### Locating the pressure that yields a desired entropy at 298 K for ZrNi2Si2 (I4/mmm)

At which pressure does the entropy at 298 K of ZrNi2Si2 (I4/mmm) reach 24.33 J/(K·mol of atoms), within 0.07 J/(K·mol of atoms)? We answer this with PBEsol calculations in VASP. No setting other than 0, 2.5, 5 and 7.5 GPa can be sampled.

The search begins at 0 GPa, with a result of 24.85 J/(K·mol of atoms). The first run used a setting at one end of the available range and gave a value above the target, so only settings on one side remain. The next run, at 2.5 GPa, gives 24.36 J/(K·mol of atoms). No further adjustment is required, as this result meets the tolerance.